Finding the strain along [010] under uniaxial stress that gives InCl (Cmcm) its target band gap

This memo tracks a search: for InCl (Cmcm), what strain along [010] under uniaxial stress brings the band gap to 0.711 eV within 0.004 eV? Each run uses LDA+SOC in GPAW 26.7.0. Structural relaxation was done separately and earlier, with PBEsol. We can run the calculations at -2.4, -1.2, 0, +1.2 and +2.4 % and at no other settings.

Starting point: 0 %, which gives 0.733 eV. That is too high, and one run does not show which way to move, so the second run goes at -2.4 %. It gives 0.698 eV. From the last two runs, a linear estimate lands at about -1.5 %. The closest setting we can use is -1.2 %. Result: 0.712 eV. That result is within the tolerance, which wraps up the search after three runs.

For reference, here are all the runs described above, in the order they were made:

```
strain (%)  band gap (eV)
0                   0.733
-2.4                0.698
-1.2                0.712
```